The pressure at which the density of GaGe2SbTe5 (P3m1) attains 6.646 g/cm³, within 0.030 g/cm³, was located by means of rev-vdW-DF2 calculations in Quantum ESPRESSO. Runs are available at 0, 1, 2, 3 and 4 GPa and at no other settings.

At 0 GPa, the initial run gave a value of 6.351 g/cm³.

The value obtained so far was too low. Since pressure raises the density, the next run used 1 GPa, which gave 6.508 g/cm³.

From a linear estimate through the last two runs, the target should be reached at roughly 1.9 GPa. At 2 GPa, the closest accessible setting, the value was 6.637 g/cm³.

With this value inside the tolerance, the search was concluded.